The aim is to find the share of In replaced by Al at which In2AsP (P-4m2) has a lattice parameter a of 3.9078 Å, to within 0.0100 Å. Each trial setting is calculated with PET-OMAD-S+D3(BJ) using UPET. Runs are available at 0, 25, 50, 75 and 100 % and at no other settings.

We begin at 25 % and obtain 4.1144 Å. This is too high. With a single run we cannot tell which direction to move, so a second run is made at 75 %. It gives 3.9741 Å. The linear estimate from the last two runs is about 99 %. The nearest setting we can use is 100 %, and it gives 3.9068 Å. With this result inside the tolerance, we stop after three runs.